The question is which of 9 films that contain zinc has an electron affinity of 4.9 eV, within 0.1 eV. I calculate the electron affinity with PBE in CP2K, one candidate at a time.

The candidates and their band gaps, taken from earlier calculations, are listed below.

<table>
<tr><th>candidate</th><th>crystal structure</th><th>film</th><th>band gap (eV)</th></tr>
<tr><td>Zn2TeSe(11-20)</td><td>R3m</td><td>4.2 Å</td><td>2.5</td></tr>
<tr><td>ZnSiN2(11-20)</td><td>P3m1</td><td>4.6 Å</td><td>1.2</td></tr>
<tr><td>ZnP2(001)</td><td>P2_1/c</td><td>11.2 Å</td><td>0.4</td></tr>
<tr><td>MgZn3O4(010)</td><td>Cm</td><td>4.9 Å</td><td>1.9</td></tr>
<tr><td>ZnCdTe2(11-20)</td><td>P3m1</td><td>4.5 Å</td><td>2.4</td></tr>
<tr><td>ZnAlInS4(11-20)</td><td>R3m</td><td>4.0 Å</td><td>1.6</td></tr>
<tr><td>Ba3Zn6As4P2(101)</td><td>–</td><td>12 Å, P at the surface</td><td>0.4</td></tr>
<tr><td>Zn5Se2S3(11-20)</td><td>R3m</td><td>7.9 Å</td><td>2.3</td></tr>
<tr><td>Sr2ZnWO6(010)</td><td>P2_1/c</td><td>8.4 Å</td><td>2.4</td></tr>
</table>

Earlier results for films that contain zinc show that those with a larger band gap mostly have a smaller electron affinity. This relation guides the choice among the candidates.

For MgZn3O4(010), the first candidate, I get 4.0 eV.

Below the target, so next comes ZnP2(001), whose band gap is smaller at 0.4 eV. It gives 4.9 eV.

The result meets the target value 4.9 eV, so this is the crystal I was looking for.